## Finding the biaxial strain in the (0001) plane that gives Sb2TeSe2 (R3m) the wanted mean nearest-neighbour distance

At which biaxial strain in the (0001) plane does the mean nearest-neighbour distance of Sb2TeSe2 (R3m) reach 2.928 Å, within 0.001 Å? I answer this question with PBE+D3(BJ) calculations in VASP. I can only run the calculation at the following settings: -1, 0, +1 and +2 %.

I start with a run at +1 % and obtain 2.918 Å. My result is too low at this point. Since stretching a crystal usually moves its atoms apart, the next setting should be +2 %. It gives 2.927 Å. The result is close enough to the target, so I end the search after two runs.